**Finding the pressure that gives FeNiBP (Pm) a chosen change in volume per atom**

Let me now determine at which pressure the change in volume per atom of FeNiBP (Pm) equals −1.6 % to within 0.1 %. I calculate it with PBEsol, running VASP. Keep in mind that the only settings I am able to compute are 2, 4, 6 and 8 GPa.

To start, I take 8 GPa and get −3.1 %.

My first run used a setting at one end of the range, and the value came out too low. That leaves settings on one side only, so I try 4 GPa next, which gives −1.6 %.

This is close enough to the target of −1.6 %, and the search ends after two runs.